The task is to find the strain along [001] under uniaxial stress at which WSnO5 (Pm) has a minimum direct gap of 1.18 eV, within 0.01 eV. Calculations with PBE in GPAW 26.7.0 provide the answer. For this task, you pick your runs from -3.6, -2.4, -1.2 and 0 % and from nothing else.

At 0 %, the first calculation yields 1.05 eV.

Since the first run sits at an end of the available range and falls short of the target, the search continues on the one side that is left. The next run uses -1.2 % and gives 1.11 eV.

A straight line through the two latest points meets the target at roughly -2.6 %. At -2.4 %, the nearest setting, the result is 1.18 eV.

This lies within the tolerance, so the search stops.